Among 11 sheets that contain sulfur, I looked for one with a maximum atomic spin moment of 0.44 μB to within 0.10 μB. The calculations were done with PBE in the unnamed plane-wave code, one candidate at a time.

Earlier calculations give the mean nearest-neighbour distance for every candidate, as follows:

```
candidate	mean nearest-neighbour distance (Å)
VWSe2S2	2.42
MnPS3	2.16
TiNbS4	2.47
Ni2P2Se5S	2.24
VS2	2.36
MgTiP2S6	2.17
CrS2	2.35
NiPSe2S	2.21
FeAu2SiS4	2.24
NiPSeS2	2.17
NiPS3	2.14
```

What helps here is that, for sheets that contain sulfur, earlier results show a larger mean nearest-neighbour distance mostly going with a smaller maximum atomic spin moment. I picked candidates on that basis.

First came CrS2. Its maximum atomic spin moment came out at 2.14 μB. Too high, so the search moved to a larger mean nearest-neighbour distance. The next candidate, TiNbS4 with 2.47 Å, gave 0.32 μB. The value is too low, so the next choice was VWSe2S2, whose mean nearest-neighbour distance is smaller at 2.42 Å. It came out at 0.48 μB. Since that is close enough to 0.44 μB, this crystal is the one the search was meant to find, and the search ends after three runs.